## Adjustment of biaxial strain in the (001) plane for a prescribed density of Al5B2P7 (Imm2)

Sought: the biaxial strain in the (001) plane that gives Al5B2P7 (Imm2) a density of 2.326 g/cm³, within 0.007 g/cm³. All runs were made with GFN1-xTB in tblite 0.8.0. No settings other than -1.5, 0, +1.5 and +3 % were considered in the calculations.

First, a run at −1.5 % is performed, giving 2.422 g/cm³. The next run used 0 %, which gave 2.382 g/cm³. This setting was chosen on the side indicated by physics, since stretching a crystal usually lowers its density and the preceding value was too high.

A straight line through the last two runs reaches the target at about +2.1 %. The nearest available setting is +1.5 %, which gives 2.346 g/cm³. The target is estimated at about +2.3 % by a straight line through the two latest runs. The nearest setting that can be used is +3 %, and it gives 2.312 g/cm³. The closest result, 2.312 g/cm³, was obtained with +3 %, but it lies outside the tolerance, as does the result for the other neighbouring setting. Of the two settings, +1.5 % and +3 %, neither reaches 2.326 g/cm³, which lies between their results. Linear interpolation gives about +2.4 %.